Calculations with Quantum ESPRESSO 7.5, using PBE, are employed to determine the biaxial strain in the (001) plane at which the density of BaCo2Bi2O (P4/mmm) equals 8.47 g/cm³ to within 0.01 g/cm³. Calculations are, however, available only at -2.25, -1.5, -0.75 and 0 %, so the answer must be drawn from these settings alone.

We begin at −1.5 %, which gives 8.51 g/cm³.
It is known that stretching a crystal usually lowers its density. As the result obtained so far is too high, the search moves accordingly to 0 %, where the value is 8.43 g/cm³.
A linear estimate from the last two points places the target near −0.75 %, so the next run is at −0.75 %, the closest setting available. It gives 8.47 g/cm³.
As this is within the tolerance of the target, the search is complete, having required three runs in all.